Which biaxial strain in the (110) plane gives the wanted mean nearest-neighbour distance for LaGa6Pd (P4/mmm)

Question: at which biaxial strain in the (110) plane does the mean nearest-neighbour distance of LaGa6Pd (P4/mmm) come to 2.6339 Å, within 0.0020 Å? I answer it with PBE calculations in GPAW. The available settings are -3.6, -2.4, -1.2 and 0 %, and nothing in between.

At -1.2 % the result is 2.6451 Å. Current result: too high. Because stretching a crystal usually moves its atoms apart, the next setting is -2.4 %. It gives 2.6392 Å.

Drawing a straight line through the last two results, I expect the target at about -3.5 %. At -3.6 %, the nearest setting, the result is 2.6300 Å. Neither -3.6 % nor -2.4 % is within the tolerance, although the target falls between their results. Closest: -3.6 %, giving 2.6300 Å. Linear interpolation puts 2.6339 Å at about -3.1 %.